Screening crystals that contain nitrogen for a target static permittivity

Aim: a crystal among 10 crystals that contain nitrogen with a static permittivity of 6.9, within 0.5. Method: PBEsol in the unnamed plane-wave code, one candidate at a time. For each candidate the minimum direct gap is available from earlier calculations and is listed here.

```
candidate         minimum direct gap (eV)
Si3Ge3N8 (P-6)                      3.156
ZnCd2C3N6 (C2/m)                    2.401
ThCN (C2/m)                         1.950
SiGeN2O (P2_1)                      3.797
MgGeN2 (I-42d)                      2.570
Si5GeN8 (R-3m)                      2.373
Mg2AsN3 (Cmc2_1)                    2.790
ZnH4SeN2 (P2_1)                     2.436
Ge5SnN8 (R-3m)                      1.302
Th2TeN2 (I4/mmm)                    1.511
```

In earlier results for crystals that contain nitrogen, the ones with a larger minimum direct gap have mostly shown a lower static permittivity. This guides which candidate I try next.

My first calculation is for ZnCd2C3N6. It gives 14.2.

The value is above the target. I move to Si3Ge3N8, whose minimum direct gap is larger (3.156 eV), and obtain 9.2.

Linear estimate from the last two results: the target at a minimum direct gap near 3.503 eV. The closest remaining candidate is SiGeN2O, with 3.797 eV, and it yields 6.9.

This is the crystal sought. The search is complete.